Finding a crystal with a given effective electron mass among crystals of space group P1

We look for a crystal among 12 crystals of space group P1 whose effective electron mass is 0.100 mₑ, to within 0.004 mₑ. Candidates are calculated one by one with HSE06 in the unnamed code.

The band gap of each candidate is known from earlier calculations and is listed below.

```
candidate      band gap (eV)
AlTlCu2SeS3             1.18
In2Cu2TeSeS2            0.46
ZnGa2CdCu2S6            1.65
In4Cu4TeSe3S4           0.55
InCuTeS                 0.47
GaAg2BSeS3              2.55
Zn2HgS3                 1.64
AlInCu2SeS3             1.93
GaAg2BSe3S              2.11
AlGaCu2SeS3             2.38
Zn2HgSe3                0.97
ZnCu2GeTeSe3            1.07
```

We rely on a trend seen in earlier results for crystals of space group P1. Those with a larger band gap mostly have a larger effective electron mass.

For the first candidate, In4Cu4TeSe3S4, the effective electron mass comes out as 0.110 mₑ. The value is too high, which points to a smaller band gap. The next choice, In2Cu2TeSeS2 at 0.46 eV, yields 0.102 mₑ. This crystal meets the target of 0.100 mₑ, and the search stops after two runs.